The goal is the biaxial strain in the (001) plane that brings the volume per atom of Co4NiRh (Cm) to 11.766 Å³, within 0.020 Å³. We calculate with PBE in VASP. A run is possible at 0, +1, +2 and +3 %, and at no setting in between or beyond.

A first run at 0 % returns 11.536 Å³. So far the result is too low. Because stretching a crystal usually gives it more volume, the next run uses +1 % and obtains 11.657 Å³. A straight line through the two latest runs hits the target at roughly +1.9 %. At +2 %, the nearest available setting, the result is 11.771 Å³. With this result inside the tolerance, the search is complete.